Here the question is which of 9 crystals that contain nitrogen has a minimum direct gap of 3.19 eV, within 0.10 eV. To answer it, I calculate the minimum direct gap with evGW0@r2SCAN in VASP, one crystal at a time. The geometries were fixed in advance by a relaxation with r2SCAN, and these calculations used them as they were.

I do not need to calculate the mean atomic mass. It is known for all candidates and listed here.

```
candidate         mean atomic mass (u)
ScGaN2 (R-3m)                     35.7
MgZrN2 (P3m1)                     35.9
Sc2AlInN4 (C2/m)                  36.0
BaCN2 (R-3m)                      44.3
ZrPbN2 (R-3m)                     81.6
YSc2InN4 (C2/m)                   43.7
Hf2GeN4 (P-3m1)                   69.4
Sc2GaInN4 (C2/m)                  41.3
Ge2PN3 (P2_1)                     36.4
```

For crystals that contain nitrogen, earlier results suggest that the minimum direct gap is mostly smaller where the mean atomic mass is higher. I let this guide the search.

1. My first calculation is for Ge2PN3, and it gives 2.44 eV.
2. To bring the value up, I go to a crystal with a lower mean atomic mass: ScGaN2 (35.7 u). It gives 4.28 eV.
3. The result lies above the target. Next I take Sc2AlInN4, with a higher mean atomic mass of 36.0 u, and obtain 3.22 eV.

So this is the crystal the search was after, and I stop here.